Calculations with HSE06@PBE in GPAW are used to find the strain along a shortest lattice vector under uniaxial stress at which MgSn2O3 (single layer) has a minimum direct gap of 3.194 eV, within 0.007 eV. Before these calculations, all structures had been relaxed with LDA. Only the settings 0, +1, +2 and +4 % are supported for runs.

At 0 %, the first run yields 3.160 eV. Only settings on one side of the first run remain, since that run sat at the end of the range and fell below the target. Running +1 % gives 3.195 eV. At +1 % the value is 3.195 eV, which meets the target. The search ends after two runs. An interpolation between the runs puts the exact target of 3.194 eV near +0.97 %.